**The band gap of crystals that contain aluminium: locating a target value**

Which of the 13 crystals that contain aluminium has a band gap of 2.3 eV? A result within 0.1 eV is accepted, and the band gap is obtained for each candidate separately from PBE+D3 calculations in GPAW 26.7.0. The table below lists the mean nearest-neighbour distance of the candidates, taken from earlier calculations.

| candidate | structure | mean nearest-neighbour distance (Å) |
|---|---|---|
| AlGaInAs3 | P3m1 | 2.5141 |
| Al3SbAs2 | P3m1 | 2.5012 |
| AlGaIn2S6 | R3 | 2.4556 |
| AlBN2 | P-6m2 | 1.6622 |
| AlGa2InP4 | P-4m2 | 2.4075 |
| AlGaTe2 | P3m1 | 2.5885 |
| Al2InAs3 | P3m1 | 2.4919 |
| GaAlAs2 | P-4m2 | 2.4709 |
| AlGa2InAs4 | P-4m2 | 2.5022 |
| Al3SbP2 | P3m1 | 2.4188 |
| AlGa2P3 | P3m1 | 2.3784 |
| Al2AsP | P-4m2 | 2.4134 |
| AlIn2SbAs2 | Imm2 | 2.6136 |

Earlier results for crystals that contain aluminium show a tendency for a larger mean nearest-neighbour distance to go with a smaller band gap, and this tendency guides the search.

For AlGa2P3, taken first, the band gap comes out as 1.6 eV. A value below the target calls for a crystal with a smaller mean nearest-neighbour distance. The choice falls on AlBN2 (1.6622 Å), which yields 2.3 eV. Since the target of 2.3 eV is met within the tolerance, this crystal is taken as the answer.